The aim is to find the strain along [0001] under uniaxial stress at which the transverse strain of MgZnO2 (P3m1) reaches 1.0 %, within 0.1 %, using PET-MAD-S 1.6 calculations in UPET. Runs are possible only at the following settings: -3, -1.5, +1.5 and +3 %.

Starting at +1.5 %, the calculation gives -0.5 %. The value so far is too low. Because a crystal that is stretched in one direction usually shrinks across it, the next run uses -1.5 %, which gives 0.5 %.

A straight line through the last two runs reaches the target at about -3.0 %. The nearest available setting is -3 %, which gives 1.0 %. This lies within the tolerance, so the search ends here.